Which of the crystals that contain phosphorus reaches a target band gap

To identify which of 11 crystals that contain phosphorus has a band gap of 5.626 eV within 0.200 eV, we calculate the candidates one at a time with r2SCAN+D3(BJ) in VASP. We collect the formation energy of the candidates, taken from earlier calculations, in the following table.

| candidate | formation energy (eV/atom) |
|---|---|
| Ca2AuP (Heusler) | -1.06 |
| AlPO4 (I-42m) | -2.58 |
| GeSn2Pb3P6 (P31m) | 0.05 |
| GePbP2 (P3m1) | 0.08 |
| Al4In3As3P4 (R3m) | -0.50 |
| PCl3 (P6_3) | -0.84 |
| AlB4P2N3 (Cm) | -0.58 |
| Al5InP6 (C222) | -0.66 |
| GaB5P2N4 (Amm2) | -0.06 |
| AuSbP2Se6 (C2) | -0.10 |
| ScIn2AsP2 (P-6m2) | -0.38 |

Among crystals that contain phosphorus, a higher formation energy mostly goes with a smaller band gap in earlier results. We use this trend to choose the next candidate. Starting with Ca2AuP, we find a band gap of 0.550 eV. Since the result is too low, the next candidate has a lower formation energy. For AlPO4 (-2.58 eV/atom), we obtain 5.680 eV. The result identifies this crystal as the one sought.